This search goes through 14 crystals that contain sulfur, one at a time, until one shows an effective electron mass of 0.18 mₑ within 0.02 mₑ. Method: PBE in GPAW.

Known minimum direct gap of the candidates, taken from earlier calculations:

```
candidate,minimum direct gap (eV)
Li8SeS3 (Pm-3m),3.1
KInS2 (R-3m),2.0
Ge3TeSeS (P3m1),0.6
Ba2Hf2SO5 (Pmmm),2.4
InCdS2Br (C2/m),1.5
Ag2GeS3 (Cmc2_1),0.5
Ga2SeS (Pmn2_1),1.5
RbYS2 (R-3m),3.0
BaLi2S2 (P-3m1),3.1
Zn6TeS5 (Cm),0.8
ZnSiS3 (R3c),0.4
Hf2S3O (P2_1),1.6
Zn4Te2SeS (Cm),0.9
Al4SiGeS10 (Pmn2_1),2.1
```

Earlier results for crystals that contain sulfur show that those with a larger minimum direct gap mostly have a larger effective electron mass. This guides the choice.

Ba2Hf2SO5 is calculated first and gives 0.43 mₑ. That is too high, so the next candidate should have a smaller minimum direct gap: InCdS2Br, with 1.5 eV, which gives 0.19 mₑ. This is the crystal sought, and the search ends.